For Tl (bcc), the share of Tl replaced by Ag is varied until the volume per atom equals 28.34 Å³ within 0.60 Å³. Each run uses PBEsol in VASP. Only the settings 0, 25, 50, 75 and 100 % are accessible to the calculations.

A first calculation at 75 % gives 18.57 Å³. The value is too low. With a single run the direction is unknown, so a second run follows at 25 %, giving 25.40 Å³. A straight line through the last two runs reaches the target at about 3 %. The nearest available setting is 0 %, which gives 28.68 Å³. The value is within the tolerance. The search ends.